Searching crystals that contain antimony for a target elastic constant C13

The aim here is to find, among 8 crystals that contain antimony, one with an elastic constant C13 of 56.08 GPa to within 2.00 GPa. Each candidate gets its own PBE+D3(BJ) calculation in SIESTA, one after the other.

We already have the mean nearest-neighbour distance for all candidates from earlier work, as follows.

```
candidate           mean nearest-neighbour distance (Å)
BiSbSe3 (R3m)                                    2.8927
InBSbP (R3m)                                     2.2035
Ba2InSbO6 (P4/mmm)                               2.2228
Al2SbAs (P3m1)                                   2.5294
Sr2InSbO6 (P4/mmm)                               2.1822
Na6BiSb (P-6m2)                                  3.0869
BiSbI6 (R3)                                      3.0628
Ga4SbAsP2 (P-42m)                                2.4482
```

Earlier results for crystals that contain antimony show that those with a larger mean nearest-neighbour distance mostly have a lower elastic constant C13. We use this to guide the choice. First up is BiSbI6, with an elastic constant C13 of 8.14 GPa. To bring the value up to the target, we chose a crystal with a smaller mean nearest-neighbour distance, namely Sr2InSbO6 at 2.1822 Å. The result is 56.84 GPa. That matches the target of 56.08 GPa, so this crystal is our answer and the search is done.